Search over strain along [001] under uniaxial stress for YAlO3 (Pnma). Target uniaxial stress: -5.3 GPa ± 0.6 GPa. Method PBEsol, program VASP. The available settings are -2, -1, +1 and +2 %, and no others can be run.

First run at +1 % gives 2.9 GPa.

As more stretching needs more tensile stress, a value that is too high calls for a step toward -1 %. That run gives -2.9 GPa.

Straight-line estimate: -1.8 %. Next run at -2 %, the nearest available, returns -5.7 GPa.

Close enough to the target of -5.3 GPa. Search finished.